Among 14 crystals that contain tungsten, I looked for one with a density of 6.6 g/cm³ within 0.3 g/cm³, calculating the density with SevenNet-l3i5 in SevenNet for one candidate at a time. For all candidates the mean atomic mass is available beforehand. I list it in the following table.

```json
[
  {"candidate": "W3SiGe5", "structure": "Fmm2", "mean atomic mass (u)": 104.8},
  {"candidate": "Ag3W", "structure": "I4/mmm", "mean atomic mass (u)": 126.9},
  {"candidate": "Ni4W", "structure": "I4/m", "mean atomic mass (u)": 83.7},
  {"candidate": "Co2WMoO8", "structure": "P2", "mean atomic mass (u)": 43.8},
  {"candidate": "BaNiWSnO6", "structure": "F-43m", "mean atomic mass (u)": 59.5},
  {"candidate": "W3MoSi7Ge", "structure": "Cm", "mean atomic mass (u)": 76.4},
  {"candidate": "TaW12Mo", "structure": "P-1", "mean atomic mass (u)": 177.4},
  {"candidate": "NbW", "structure": "I4_1/amd", "mean atomic mass (u)": 138.4},
  {"candidate": "HfWCN", "structure": "P4/mmm", "mean atomic mass (u)": 97.1},
  {"candidate": "HfW2C3", "structure": "P-3m1", "mean atomic mass (u)": 97.0},
  {"candidate": "W3Si4Ge2", "structure": "C2/m", "mean atomic mass (u)": 89.9},
  {"candidate": "TaAl5CuW", "structure": "P4/mmm", "mean atomic mass (u)": 70.4},
  {"candidate": "W2MoSi5Ge", "structure": "Cm", "mean atomic mass (u)": 75.2},
  {"candidate": "W3P2N", "structure": "P-62c", "mean atomic mass (u)": 104.6}
]
```

Among crystals that contain tungsten, a higher mean atomic mass has in earlier calculations mostly gone together with a higher density, and I relied on this to choose the next candidate.

The search opened with W2MoSi5Ge, which yielded 8.9 g/cm³. With the result too high, I selected Co2WMoO8, which has a lower mean atomic mass of 43.8 u. It yielded 6.4 g/cm³. This crystal is therefore the one I was looking for.